Task: among 9 crystals that contain germanium, find one with an elastic constant C11 of 86.99 GPa, within 10.00 GPa. Each candidate is calculated separately with LDA in the unnamed plane-wave code.

From earlier calculations, the volume per atom is already known for each candidate:

```
candidate     structure  volume per atom (Å³)
TaGeC2           P6_3mc                12.834
SiGe        zinc blende                20.766
NbAlSiGeO8        I-4m2                 9.901
GeS           rock salt                18.549
GeSn        zinc blende                27.784
GeTe                R3m                25.527
Mn3Ge2Pb         P6/mmm                15.238
YNbSiGeO8         I-4m2                11.144
LuNbSiGeO8        I-4m2                10.944
```

The choice is guided by earlier results for crystals that contain germanium, where a lower elastic constant C11 is mostly found together with a larger volume per atom. We start with GeTe. Its elastic constant C11 comes out as 113.18 GPa. The result is too high, so the search moves to a larger volume per atom. For GeSn, with 27.784 Å³, the value is 87.16 GPa. Since the result lies within the tolerance, the search is over and this crystal is the one sought.